On the pressure needed for a given density in Ag (hcp)

At which pressure does the density of Ag (hcp) reach 10.636 g/cm³, within 0.020 g/cm³? Calculations with EAM in LAMMPS 22 Jul 2025 answer this. Runs could be performed at 0, 1.5, 3 and 4.5 GPa and at no other settings.

A first calculation at 0 GPa gives 10.475 g/cm³. Here the value was too low, and pressure raises the density. The next setting chosen on that basis was 1.5 GPa, giving 10.623 g/cm³. The result falls within the tolerance, which concluded the search.